This search looks for a crystal with a maximum zone-centre phonon frequency without LO shift of 307 cm⁻¹, within 20 cm⁻¹, among 11 crystals that contain gallium. Each candidate in turn gets a PET-OMat-S calculation in UPET 0.3.1. The following table gives the mean atomic mass of the candidates, known before the search.

```
candidate    structure  mean atomic mass (u)
Lu3Mn3Ga2Si        P-6                 95.25
VGaGeC             R3m                 51.33
AlGa2P2N          Imm2                 40.40
Mn6Ga2CN        P4/mmm                 49.51
AlGa3InN5           Cm                 42.10
GaFe2Co         P4/mmm                 60.09
Ti2Ga6C          Fm-3m                 58.45
Ti6GaPb          P-6m2                 70.52
Ga4PN3            Amm2                 43.99
MnGaPtOs         F-43m                127.49
TaNbGaCo3        P-6m2                 86.73
```

The search draws on earlier results for crystals that contain gallium, which show that a higher mean atomic mass mostly comes with a lower maximum zone-centre phonon frequency without LO shift. We start with AlGa3InN5, which gives 621 cm⁻¹. The result lies above the target. We move to a higher mean atomic mass and take TaNbGaCo3 (86.73 u), which yields 361 cm⁻¹. Joining the last two results by a straight line gives a mean atomic mass of roughly 96.00 u. We take Lu3Mn3Ga2Si (95.25 u), the nearest candidate left, and obtain 297 cm⁻¹. This crystal matches the target of 307 cm⁻¹, so no further candidate is needed.